The goal is a surface energy of 0.99 J/m², within 0.04 J/m², and the candidates are 14 films that contain indium. Calculations with PBE in Quantum ESPRESSO are done for one candidate at a time.

Earlier calculations give the mean nearest-neighbour distance of each candidate, as listed below.

```
candidate          crystal structure    film  mean nearest-neighbour distance (Å)
InCuAgPd(11-20)                 P3m1   9.1 Å                               2.6015
GaInP2(11-20)                   R-3m   7.6 Å                               2.4554
In2SbAs(11-20)                  P3m1   6.8 Å                               2.7141
AlGa2In2P5(11-20)                R3m   6.0 Å                               2.4158
CsInI2(10-10)                  P-3m1  17.9 Å                               3.4957
InAlN2(11-20)                   P3m1   6.7 Å                               1.9144
InSn(110)                     P4/mmm   7.0 Å                               3.1543
YInN2(001)                  I4_1/amd   9.4 Å                               2.3083
YAl2InN4(11-20)                 P3m1   5.1 Å                               1.9329
AlGaIn2N4(11-20)                P3m1   6.7 Å                               1.9627
AlInSbAs(11-20)                  R3m   8.8 Å                               2.5699
Al3GaIn2N6(10-10)               P31m   4.9 Å                               1.9006
InSn2(001)                      P2_1   9.0 Å                               2.9745
In2Ni3Bi2(001)                  C2/m   5.2 Å                               2.5766
```

In earlier results for films that contain indium, the mean nearest-neighbour distance and the surface energy mostly move in opposite directions, so that a larger mean nearest-neighbour distance tends to mean a lower surface energy. The candidates are picked with this in mind.

The first candidate is AlInSbAs(11-20), and its surface energy comes out at 0.48 J/m². Since the value is too low, the next choice is YAl2InN4(11-20), with a smaller mean nearest-neighbour distance of 1.9329 Å. The result is 1.16 J/m². A linear estimate puts the target at a mean nearest-neighbour distance of about 2.0922 Å. Of the remaining crystals, AlGaIn2N4(11-20) comes closest with 1.9627 Å, and its calculation gives 1.23 J/m². Against expectation, AlGaIn2N4(11-20) lies further from the target. The mean nearest-neighbour distance alone does not decide the outcome, so the search goes on. Since the value is too high, the next choice is YInN2(001), with a larger mean nearest-neighbour distance of 2.3083 Å. The result is 0.96 J/m². With this result, the search for a crystal near 0.99 J/m² is complete.